Target for this search: a bulk modulus of 225 GPa for ScN (rock salt), within 2 GPa, set by choosing the share of Sc replaced by Al. The runs are done with PBEsol in GPAW 26.7.0. For now, the runs are limited to the settings 0, 25, 50, 75 and 100 %.

Starting at 50 %, the calculation gives 228 GPa. Since the value is too high and a single run gives no direction, 75 % is tried next, with a result of 243 GPa. The last change moved away from the target, and 25 %, on the opposite side, gives 220 GPa. The search ends without a setting that meets the tolerance. Results for the neighbouring settings 25 % and 50 % bracket 225 GPa, yet both miss it. Closest is 50 %, with 228 GPa, and linear interpolation places the target near 41 %.

The table below lists every run described above, in the order in which it was made.

| share replaced (%) | bulk modulus (GPa) |
|---|---|
| 50 | 228 |
| 75 | 243 |
| 25 | 220 |